Using HSE06@PBE in GPAW, we calculate the band gap of 12 crystals of space group P2 one at a time until we find one at 5.864 eV, within 0.100 eV. We did not relax the structures with the same method. They had been relaxed with r2SCAN before these calculations.

The mean atomic mass is already known for each candidate and is listed in the table below.

| candidate | mean atomic mass (u) |
|---|---|
| SiSn3O8 | 42.7 |
| Y2TaNbO8 | 48.3 |
| Si3SnO8 | 27.6 |
| Hf2N2O | 80.2 |
| HfSn3O8 | 55.2 |
| HfSiO4 | 45.1 |
| HfSi2GeO8 | 36.3 |
| LuTa2InO8 | 65.0 |
| HfGe2SnO8 | 47.5 |
| Si2GeSn3O12 | 37.6 |
| ZrSiO4 | 30.6 |
| GeSnO4 | 42.6 |

Within crystals of space group P2, earlier results link a higher mean atomic mass to a smaller band gap in most cases. This relation shapes the choice of candidates.

We started with Y2TaNbO8, which gives 5.600 eV.

The target lies higher, so we went to a crystal with a lower mean atomic mass: SiSn3O8, at 42.7 u, which gives 3.582 eV.

This is a step away from the target. SiSn3O8 does not follow the rule of thumb, so the mean atomic mass cannot be the whole story. Since the value is too low, we picked Si3SnO8, which has a lower mean atomic mass of 27.6 u. The result is 5.840 eV.

With this value inside the tolerance, the search is complete and this crystal is the answer.